# Mg2GeO4 (P-3m1): finding the strain along [11-20] under uniaxial stress that gives a chosen volume per atom

The target is a volume per atom of 10.983 Å³ for Mg2GeO4 (P-3m1), to within 0.009 Å³. Runs with r2SCAN in VASP 6.6.1 at different values of the strain along [11-20] under uniaxial stress are used to locate it. We were able to run the calculations at -1.6, -0.8, 0, +0.8 and +1.6 %, and at no other settings.

We begin at +1.6 %, which yields 11.025 Å³. Because stretching a crystal usually gives it more volume, a result that is too high tells us which side of the range to try next. We therefore choose +0.8 % and obtain 10.979 Å³. This is within the tolerance, and the search ends with two runs in total.